This section finds the biaxial strain in the (001) plane giving BaZrO3 (I4/mcm) a density of 6.005 g/cm³, within 0.009 g/cm³, using PBE calculations in VASP 6.6.1. Runs exist for -1, -0.5, 0, +0.5 and +1 % only. Other settings are not covered.

Starting value: 6.042 g/cm³ at 0 %.

+1 % is chosen next. The value so far is too high, and stretching a crystal usually lowers its density. The run with +1 % gives 5.955 g/cm³.

A linear estimate based on the last two runs gives +0.43 %. The closest available setting is +0.5 %. It yields 5.999 g/cm³.

With 5.999 g/cm³ at +0.5 %, the target of 6.005 g/cm³ is met after three runs.